Aim: the pressure that brings the band gap of ZrPbSeO2 (P4/mmm) to 0.779 eV, within 0.007 eV. Method: PBEsol in Quantum ESPRESSO. I can run the calculations only at the following settings: 0, 2.5, 5, 7.5 and 10 GPa.

At 0 GPa, the first calculation yields 0.901 eV.

2.5 GPa is my second choice: the first run sat at one end of the available settings and returned a value that was too high, so the remaining options all lie on one side. The run with 2.5 GPa gives 0.863 eV.

From a straight line through the last two results, I expect the target near 8.0 GPa. At 7.5 GPa, the nearest setting I can use, the result is 0.792 eV.

The direction was right, but the step too short. At 10 GPa, further on, the result is 0.758 eV.

Between 7.5 GPa and 10 GPa there is no further setting to try, and the target of 0.779 eV falls between their results. Neither is within the tolerance. Closest: 7.5 GPa, giving 0.792 eV. Linear estimate for the target: about 8.5 GPa.

I list the complete sequence of runs below, in the order in which I performed them.

```
pressure (GPa)  band gap (eV)
0                       0.901
2.5                     0.863
7.5                     0.792
10                      0.758
```